The aim was to find the biaxial strain in the (001) plane at which the volume per atom of Al4GaP5 (I-4m2) came to 20.351 Å³, within 0.020 Å³. The runs used PET-MAD-S 1.6 in UPET. Only a fixed set of settings was available for the simulations: -1, -0.5, 0, +0.5 and +1 %.

The search began at 0 %, which gave 20.469 Å³.

With the current value too high, the search drew on a basic fact: stretching a crystal usually gives it more volume. Following it, the next run was made at -0.5 % and gave 20.361 Å³. This result fell within the tolerance, so no further runs were needed. In all, the search took two runs.